### Searching crystals of two elements for a target maximum zone-centre phonon frequency without LO shift

Our task is to find, among 14 crystals of two elements, a crystal with a maximum zone-centre phonon frequency without LO shift of 204.21 cm⁻¹, within 10.00 cm⁻¹. Each candidate is calculated in turn with PBE, using VASP 6.6.1.

The table below gives the mean nearest-neighbour distance of every candidate, taken from earlier calculations.

| candidate | mean nearest-neighbour distance (Å) |
|---|---|
| ZrTi (CsCl type) | 2.959 |
| TaCu (P4/mmm) | 2.769 |
| BiSb7 (R3m) | 2.959 |
| AgW (CsCl type) | 2.786 |
| CoSi (CsCl type) | 2.411 |
| V2B (CdI2 type) | 2.104 |
| CrAl3 (Cu3Au type) | 2.757 |
| SiSn3 (P6_3mc) | 2.688 |
| MnAu (CsCl type) | 2.770 |
| CsBr (rock salt) | 3.697 |
| MnSi2 (I4/mmm) | 2.427 |
| HfAl2 (cubic Laves) | 2.793 |
| NbMo3 (Cu3Au type) | 2.866 |
| LaSc3 (Fm-3m) | 3.297 |

Among crystals of two elements, a larger mean nearest-neighbour distance has mostly gone together with a lower maximum zone-centre phonon frequency without LO shift in earlier results. We use this trend to decide which candidate to try next.

Beginning with CoSi, we find a maximum zone-centre phonon frequency without LO shift of 264.26 cm⁻¹.

This is too high, so a crystal with a larger mean nearest-neighbour distance is chosen next: SiSn3, with a mean nearest-neighbour distance of 2.688 Å. It gives 314.43 cm⁻¹.

The rule of thumb fails for SiSn3, whose result lies further from the target, and this reminds us that the mean nearest-neighbour distance is not the only influence. We carry on with the search. As the last result is too high, we pick ZrTi, whose mean nearest-neighbour distance of 2.959 Å is larger, and find 194.39 cm⁻¹.

With this result inside the tolerance, we have found the crystal we were looking for.